The question is which of 10 crystals of three elements has a volume per atom of 24.7 Å³, within 0.5 Å³. We calculate the volume per atom one candidate at a time with MACE-MPA-0 in MACE.

Here is the known mean atomic mass for every candidate.

| candidate | structure | mean atomic mass (u) |
|---|---|---|
| NiCu2Sn | Pmmn | 76.12 |
| Sr2CaN2 | I4/mmm | 48.67 |
| CdSnO3 | Pca2_1 | 55.82 |
| Si8GePb | R3m | 50.45 |
| YMnO3 | R-3c | 38.37 |
| Ti3Nb3C4 | P-3m1 | 47.04 |
| Si5GeC4 | I-4m2 | 26.11 |
| Cs3CuF5 | P4/mbm | 61.92 |
| La3AlO6 | P3m1 | 53.97 |
| Mg2HgS3 | P3m1 | 57.56 |

The choice is guided by earlier results for crystals of three elements, where a higher mean atomic mass usually came with a larger volume per atom.

1. We start with Si5GeC4. Its volume per atom is 12.2 Å³.
2. That is too low, so we move to a crystal with a higher mean atomic mass: Mg2HgS3, at 57.56 u. It gives 24.5 Å³.

That matches the target of 24.7 Å³, and the search ends with this crystal.